To identify which of 11 crystals that contain gallium reaches a formation energy of -0.271 eV/atom within 0.020 eV/atom, the formation energy is calculated candidate by candidate with PBE+D3(BJ) as implemented in GPAW 26.7.0. Earlier calculations provide the mean nearest-neighbour distance for each candidate, as summarized below.

```
candidate,structure,mean nearest-neighbour distance (Å)
GaSbBr,P-3m1,2.84
Ga3BiP2,I-4m2,2.46
Ga2Sb2Te3Se3,Cm,2.66
Na4Ga4Se7S,P3m1,2.68
Ga4Te3Se2S,Cm,2.59
GaSe,P-6m2,2.47
Al2Ga3As2P3,Cm,2.38
GaInS2,P-3m1,2.45
GaSbCl,P-3m1,2.78
Ga6Se5S,Cm,2.44
AlGaIn2Te2Se2,Pm,2.58
```

In earlier results for crystals that contain gallium, crystals with a larger mean nearest-neighbour distance were mostly found to have a higher formation energy, and this was taken into account in choosing the next candidate.

The first candidate is AlGaIn2Te2Se2, for which a formation energy of -0.383 eV/atom is obtained. The value is too low, and Na4Ga4Se7S, having a larger mean nearest-neighbour distance of 2.68 Å, is therefore examined. It gives -0.157 eV/atom. A straight line through the last two results places the target at a mean nearest-neighbour distance of about 2.63 Å. Of the remaining candidates, Ga2Sb2Te3Se3 comes nearest (2.66 Å) and gives -0.198 eV/atom. To lower the result, a crystal with a smaller mean nearest-neighbour distance is selected: Ga4Te3Se2S (2.59 Å). Its calculation yields -0.294 eV/atom. After four runs, the search was concluded without a match. A mean nearest-neighbour distance between 2.59 Å and 2.66 Å is indicated for the sought crystal by the guiding rule and the data collected, but no untried candidate lies within that range. The nearest result was that of Ga4Te3Se2S, -0.294 eV/atom.